Ti2Mo2CN (I-4m2): setting the volume per atom by changing the pressure

The target is a volume per atom of 12.474 Å³ for Ti2Mo2CN (I-4m2), with a tolerance of 0.040 Å³. The pressure is varied, and each setting is calculated with r2SCAN in GPAW. Only the values 0, 3, 6 and 12 GPa can be sampled in the calculations.

A first run at 0 GPa yields 12.656 Å³. The value is too high at this point. We moved to 6 GPa, since pressure lowers the volume per atom. The new value is 12.261 Å³. A straight line through the last two runs reaches the target at about 2.8 GPa. The nearest available setting is 3 GPa, which gives 12.454 Å³. This meets the target of 12.474 Å³ within the tolerance. The search ends.